The aim is to determine the biaxial strain in the (10-10) plane for which InAgAu2Sn (P3m1) attains an in-plane stress of -0.243 GPa, within a tolerance of 0.020 GPa. The calculations are carried out in UPET with PET-OMat-S. Calculations are available only at the following settings: -2.4, -1.2, +1.2 and +2.4 %.

The initial setting is -1.2 %, and the corresponding result is -0.100 GPa.

So far the result is too high. It is known that more stretching needs more tensile stress. The search therefore moves to -2.4 %, which yields -0.252 GPa. This value meets the target of -0.243 GPa within the tolerance, which concludes the search.